# Searching crystals that contain fluorine for a target electronic permittivity

Calculations with PBEsol in the unnamed plane-wave code, made for one candidate at a time, are to find which of 14 crystals that contain fluorine has an electronic permittivity of 5.980, within 0.050.

From earlier calculations, the minimum direct gaps of the candidates are as follows.

```
candidate                  minimum direct gap (eV)
SrCd2F6 (P-3m1)                              4.047
KSrCO3F (P-6m2)                              4.186
CsF (rock salt)                              5.640
CsBe2BO3F2 (R32)                             6.073
Li2ClF (P4/mmm)                              6.383
Ba2IClF2 (P4mm)                              4.333
CsRbBi2F8 (P2/m)                             4.579
PbIF (P4/nmm)                                1.865
KMgF3 (cubic perovskite)                     7.439
K2SiF6 (Fm-3m)                               7.460
Ca3PbF8 (Pm-3m)                              5.555
Sc2BiF9 (Cmmm)                               4.601
CsMgF3 (cubic perovskite)                    6.881
RbMgF3 (cubic perovskite)                    7.306
```

Since earlier results for crystals that contain fluorine mostly pair a larger minimum direct gap with a lower electronic permittivity, the candidates are chosen accordingly.

For Li2ClF, the first candidate, the calculated electronic permittivity is 2.605.

This is too low, so a crystal with a smaller minimum direct gap comes next: PbIF, with a minimum direct gap of 1.865 eV. It gives 5.978.

This crystal is therefore the one sought, and the search ends.